Search among crystals that contain scandium for a set minimum direct gap

We search 11 crystals that contain scandium for a minimum direct gap of 0.543 eV, allowing 0.100 eV. The minimum direct gap of each candidate is computed separately with r2SCAN in GPAW.

Earlier calculations give the formation energy of each candidate:

```
candidate     structure  formation energy (eV/atom)
KScF4             I-4m2                     −3.7031
K3ScCl6           Fm-3m                     −2.3113
YSc4InN6           C2/m                     −1.7374
YSc2Al3N6          Amm2                     −1.5041
ScNbO4            P-4m2                     −3.2463
LiScAg2Cl6        Fm-3m                     −1.4311
ScIn2N3          Cmc2_1                     −0.6898
ScGaO3              R32                     −2.9106
Y3ScO6             P3m1                     −3.7942
Sc2Ge2Te4S           Cm                     −0.8469
ScGe4Bi3Te10         Pm                     −0.2779
```

For crystals that contain scandium, earlier results link a higher formation energy to a smaller minimum direct gap in most cases. Candidates are picked with this in mind.

First, ScNbO4: the result is 2.622 eV. The result exceeds the target. We move to a higher formation energy and take YSc4InN6 (−1.7374 eV/atom), which yields 1.857 eV. Since the value is above the target, we turn to Sc2Ge2Te4S, with a higher formation energy of −0.8469 eV/atom. It returns 1.279 eV. This is too high, so the next candidate has a higher formation energy: ScGe4Bi3Te10, with −0.2779 eV/atom. It gives 0.528 eV. That meets the target of 0.543 eV within the tolerance. The search ends here, after four runs.